At which pressure does the volume per atom of CoBiO3 (P4mm) reach 10.74 Å³, within 0.05 Å³? Calculations with PBEsol in VASP answer the question. Calculations are available only at 0, 5, 10 and 15 GPa.

The calculation at 0 GPa, the first in the series, gives 11.19 Å³. So far the value is too high. It is known that pressure lowers the volume per atom, and this points to 5 GPa as the next setting. The calculation there gives 10.74 Å³. That is close enough to the target of 10.74 Å³, and the search stops here.